The aim is to find, among 13 films that contain phosphorus, one with an electron affinity of 4.578 eV, to within 0.100 eV. Candidates are calculated one after another with PBEsol, using GPAW.

Earlier calculations give the following values of mean nearest-neighbour distance for the candidates.

```
candidate        crystal structure                    film  mean nearest-neighbour distance (Å)
NaZnP(100)                  P4/nmm                  12.0 Å                               2.5843
Al5As3P2(010)                   Cm                   4.0 Å                               2.3390
RbKZn2P2(11-20)                  –  8 Å, Rb at the surface                               2.5517
NaLi5P2(11-20)                P3m1                  10.8 Å                               2.5141
RuP2(010)                     Pnnm                  11.7 Å                               2.2401
Al2InP3(100)                 I-4m2                   5.9 Å                               2.3904
In3As2P(010)                  Imm2                   6.4 Å                               2.5813
AlPO4(100)                     I-4                  10.1 Å                               1.5850
Ba2PCl(11-20)                 R-3m                   9.2 Å                               3.0435
In2AsP(11-20)                  R3m                  10.6 Å                               2.5513
Al4AsP3(010)                    Cm                   9.8 Å                               2.3576
CdGeP2(110)                  I-42d                   6.1 Å                               2.3462
SrZn2P2(11-20)               P-3m1                   4.0 Å                               2.4616
```

For films that contain phosphorus, earlier results suggest that mean nearest-neighbour distance and electron affinity move in opposite directions: a larger mean nearest-neighbour distance usually means a smaller electron affinity. This is how the candidates are chosen.

For NaLi5P2(11-20), the first candidate, the result is 2.309 eV. Since the value lies below the target, we take AlPO4(100), whose mean nearest-neighbour distance is smaller at 1.5850 Å. Its result is 4.502 eV. The result is within the tolerance. This is the crystal we were searching for.